The question addressed here is the biaxial strain in the (0001) plane needed for the volume per atom of K4ZnAs2 (R-3m) to reach 34.57 Å³ within 0.09 Å³. It is answered by PBEsol calculations run in Quantum ESPRESSO 7.5. Calculations are available only at -1, 0, +1 and +2 %.

At 0 %, the starting point, the value is 35.08 Å³.

So far the value is too high. It is known that stretching a crystal usually gives it more volume. The next run accordingly used −1 % and obtained 34.58 Å³.

The value falls within the tolerance, which ends the search after two runs.